For YSe (rock salt), the biaxial strain in the (001) plane is varied until the mean nearest-neighbour distance is 2.8462 Å within 0.0060 Å. All runs use MACE-MPA-0 in MACE. Runs are possible only at the following settings: -3, -2, -1 and 0 %.

A first run at 0 % yields 2.8882 Å. The value so far is too high. Since stretching a crystal usually moves its atoms apart, the next run uses -1 %, which gives 2.8594 Å. Not far enough yet. A run further on, at -2 %, yields 2.8305 Å. Between the neighbouring settings -2 % and -1 % the result passes 2.8462 Å without either coming within the tolerance. The nearest result is 2.8594 Å, for -1 %. A straight line between the two gives the target at about -1.5 %.

The runs, in the order in which they were carried out, are as follows.

| strain (%) | mean nearest-neighbour distance (Å) |
|---|---|
| 0 | 2.8882 |
| -1 | 2.8594 |
| -2 | 2.8305 |